### Screening of crystals that contain scandium for a target bulk modulus

The task is to find which of 11 crystals that contain scandium has a bulk modulus of 169.4 GPa, within 4.0 GPa. Single-candidate runs with HSE06 in the unnamed code are used.

Table: formation energy of the candidates, from earlier calculations.

| candidate | structure | formation energy (eV/atom) |
|---|---|---|
| YScO3 | Pmn2_1 | −3.5632 |
| La3ScO | Pm-3m | −1.1547 |
| Sc2TaNbO8 | P2 | −3.2902 |
| Sc2O3 | Pnma | −3.5815 |
| ScZnAu6 | P4/mmm | −0.3266 |
| Ca2ScBiO6 | R-3 | −2.4681 |
| MgScCu2 | Heusler | −0.2058 |
| MgSc3O | Pm-3m | −1.2624 |
| Y3ScO | Pm-3m | −1.1158 |
| Sc2InCu3O6 | C2/m | −2.0875 |
| Mg2Sc6C | Fm-3m | −0.2661 |

Earlier results for crystals that contain scandium show that those with a higher formation energy mostly have a lower bulk modulus. This guides the choice of candidates.

Starting with Ca2ScBiO6 gives 134.2 GPa.

The result is too low. YScO3, with a lower formation energy of −3.5632 eV/atom, follows and gives 154.7 GPa.

Since the result falls short of the target, the search turns to Sc2O3, whose formation energy is lower, at −3.5815 eV/atom. Its result is 170.9 GPa.

With a deviation from 169.4 GPa inside the tolerance, this crystal is the one sought.